Target: mean nearest-neighbour distance of 2.526 Å for CdHg2S3 (Cm), within 0.002 Å. Setting to vary: biaxial strain in the (100) plane. Calculations with PBEsol in VASP 6.6.1. We can compute at -3, -2, -1 and 0 % and at no other settings.

Initial setting 0 %. Got 2.537 Å. So far the value is too high. We know that stretching a crystal usually moves its atoms apart. That points to -1 %, which gives 2.526 Å. This meets the target of 2.526 Å. Done after two runs.